For CaO (rock salt), the task is to locate the strain along [110] under uniaxial stress that gives a volume per atom of 13.676 Å³, with a tolerance of 0.010 Å³. The runs are done with rigid-ion Morse in LAMMPS 22 Jul 2025. Runs exist for -2.4, -1.2, 0, +1.2 and +2.4 % and for no other settings, so the question has to be answered on this grid.

Our first run is at -2.4 %. It gives 13.478 Å³. Our current result is too low. We know from physics that stretching a crystal usually gives it more volume. This points to 0 % as the next setting, and the calculation gives 13.608 Å³. Drawing a straight line through the last two results, we expect the target near +1.3 %. We run the closest available setting, +1.2 %, and obtain 13.670 Å³. This agrees with the target within the tolerance, which concludes the search.